Goal: find the biaxial strain in the (100) plane at which the in-plane stress of LuOs2Si2 (I4/mmm) is −5.420 GPa, give or take 1.000 GPa. The calculations are done with r2SCAN in VASP 6.6.1. Only a fixed set of settings is available for runs, namely -3, -1.5, +1.5 and +3 %.

The first result, at +1.5 %, is 4.593 GPa. Running −3 % next gives −10.977 GPa. The choice of side comes from the fact that more stretching needs more tensile stress, and the value before it was too high. Drawing a straight line through the last two results puts the target near −1.4 %. We run the closest setting, −1.5 %, and get −5.109 GPa. That meets the target: at −1.5 % we get −5.109 GPa, close enough to −5.420 GPa. It took three runs in total.